### Which of the crystals of space group R-3 has the Debye temperature we want

Which of these 10 crystals of space group R-3 has a Debye temperature of 247.19 K, within 20.00 K? We find out by running MACE-MPA-0 in MACE 0.3.16 on one candidate at a time.

We already know the mean atomic mass of every candidate, so we list it here:

| candidate | mean atomic mass (u) |
|---|---|
| Ni5CuSe6 | 69 |
| La2SnPbO6 | 70 |
| CdHgC2O6 | 43 |
| Zn2SiSnO6 | 37 |
| Y2SnPbO6 | 60 |
| MgZrB2O6 | 23 |
| La4ZrHf2O12 | 63 |
| Al3InO6 | 29 |
| Co2Te3 | 100 |
| Sc2SnPbO6 | 51 |

If we look at earlier results for crystals of space group R-3, a higher mean atomic mass mostly comes with a lower Debye temperature. We choose the next candidate with that in mind.

The first candidate is La4ZrHf2O12, which gives 424.19 K.

That is too high, so we pick a crystal with a higher mean atomic mass: Co2Te3, at 100 u, which gives 258.48 K.

That matches what we want, so this crystal is our answer.